Picking a crystal with a set heat capacity at 300 K from crystals that contain phosphorus

To find a crystal among 10 crystals that contain phosphorus with a heat capacity at 300 K of 21.1 J/(K·mol of atoms) (within 0.2 J/(K·mol of atoms)), I calculated candidates one at a time using PET-OMAD-S in UPET 0.3.1.

Based on earlier calculations, the candidates have the following mean nearest-neighbour distance:

| candidate | mean nearest-neighbour distance (Å) |
|---|---|
| MoP (NiAs type) | 2.446 |
| B2PN (P-4m2) | 1.731 |
| CdGeP2 (I-42d) | 2.386 |
| Ga2InP3 (Imm2) | 2.383 |
| ZrP (rock salt) | 2.617 |
| Al2PN (R3m) | 2.027 |
| Ca6As2PI3 (C2/m) | 2.961 |
| In4As3P (P-43m) | 2.591 |
| Y2AsP (P4/mmm) | 2.841 |
| Ga2AsP (P-4m2) | 2.388 |

For crystals that contain phosphorus, earlier results suggest that a larger mean nearest-neighbour distance usually comes with a higher heat capacity at 300 K, so the choice follows that trend.

1. Starting with Ga2AsP, the result is 22.7 J/(K·mol of atoms).
2. Too high. Moving to a smaller mean nearest-neighbour distance, the next candidate is Ga2InP3 at 2.383 Å, giving 22.3 J/(K·mol of atoms).
3. That is too high, so a crystal with a smaller mean nearest-neighbour distance comes next: Al2PN, whose mean nearest-neighbour distance is 2.027 Å. It gives 19.1 J/(K·mol of atoms).

So the search ends without a match. Going by the results so far and the rule that guided the search, the crystal we want should have a mean nearest-neighbour distance between 2.027 Å and 2.383 Å, but none of the untried candidates lies in that window. The closest I got was Ga2InP3, at 22.3 J/(K·mol of atoms).